There are 11 candidates, all crystals of space group C2/m. The goal is a band gap of 2.14 eV, with a tolerance of 0.10 eV. Calculations use HSE06 in the unnamed code, one crystal at a time.

Each candidate's mean atomic mass is listed below. No calculation is needed for it.

| candidate | mean atomic mass (u) |
|---|---|
| SrC2 | 37.2 |
| TaCd2N3 | 74.6 |
| GeSn2Te4 | 117.2 |
| Mg2ZnC3N6 | 19.5 |
| PdPt3Si8 | 76.4 |
| MgBi2O6 | 59.8 |
| BaC2 | 53.8 |
| AlGa2Au3O6 | 71.1 |
| CaC2 | 21.4 |
| RuGe | 86.8 |
| In2O3 | 55.5 |

Among crystals of space group C2/m, a higher mean atomic mass mostly goes with a smaller band gap. Earlier results show this. The choice of candidate follows it.

PdPt3Si8 is calculated first. It gives 0.00 eV.

Too low. SrC2, with a lower mean atomic mass of 37.2 u, comes next. It yields 3.73 eV.

Linear estimate for the mean atomic mass: about 53.9 u. Nearest remaining candidate: BaC2, at 53.8 u. Result: 3.36 eV.

The result is too high. Next is TaCd2N3, with a higher mean atomic mass (74.6 u). It gives 2.19 eV.

This crystal fits the requirement. No further candidates are needed.